## Finding a crystal with a chosen volume per atom among crystals that contain bromine

We search 9 crystals that contain bromine for a volume per atom of 35.0 Å³. The tolerance is 1.0 Å³. Candidates are calculated one at a time with PBEsol in GPAW.

Each candidate's mean atomic mass is known in advance, as follows:

```
candidate            structure  mean atomic mass (u)
CuPb2H4Br2O4              P4mm                  54.3
SrPBr                     I4mm                  66.2
Na2BrCl                 P4/nmm                  40.3
Cs4Au4I7Br5               Cmm2                 130.4
RbCaBr3       cubic perovskite                  73.1
NaMgHBr2                  Pmmm                  41.6
CsPbI2Br                P4/mmm                 134.8
CsAg2Br3                  Cmcm                  98.1
Ba4GeBr4                 P-43m                 104.6
```

We know something from earlier results. In crystals that contain bromine, the volume per atom is mostly larger when the mean atomic mass is higher. The search uses this.

1. We calculate Cs4Au4I7Br5 first. Its volume per atom is 37.1 Å³.
2. Too high. The next choice is Ba4GeBr4, whose mean atomic mass is lower, at 104.6 u. Its result is 45.8 Å³.
3. The result for Ba4GeBr4 moved away from the target, against the rule of thumb. So the mean atomic mass is not all that counts. The search continues. We are above the target. We pick a crystal with a lower mean atomic mass. That is SrPBr, with 66.2 u, and it gives 30.2 Å³.
4. Drawing a straight line through the last two results gives about 78.0 u for the mean atomic mass. Of those left, RbCaBr3 (73.1 u) is nearest: 35.6 Å³.

This is the crystal we were looking for. Its result matches the target, 35.0 Å³.